This search concerns K2Te (antifluorite): which biaxial strain in the (001) plane brings its Poisson's ratio to 0.2751, within 0.0020? Each run is a calculation with PBEsol in Quantum ESPRESSO 7.5. Runs may be made at -2, -1, 0, +1 and +2 %. No other settings are possible.

At 0 %, the first calculation yields 0.2915.

This is too high. One run does not show which direction to take, so a second run is made at -2 %. It gives 0.3103.

A linear estimate through the two latest runs gives about +1.7 %. The run at the nearest setting, +2 %, yields 0.2748.

The result lies within the tolerance of the target value, so the search is complete after three runs.